## Setting the electron affinity of Sb2Te3 (single layer) through the choice of biaxial strain in its plane

Find the biaxial strain in its plane for which the electron affinity of Sb2Te3 (single layer) is 4.44 eV, to within 0.03 eV. The electron affinity comes from PBE+D4 calculations in VASP. The available settings are -2, -1, 0, +1 and +2 %. There are no runs at any other setting.

First run, at 0 %: 4.13 eV. That is too low, and one run does not tell us which way to go. So a second run at +1 %: it gives 4.30 eV. On a straight line through the last two results, the target sits at about +1.8 %. At +2 %, the nearest setting, we get 4.46 eV. This lies within the tolerance of the target, and the search is done.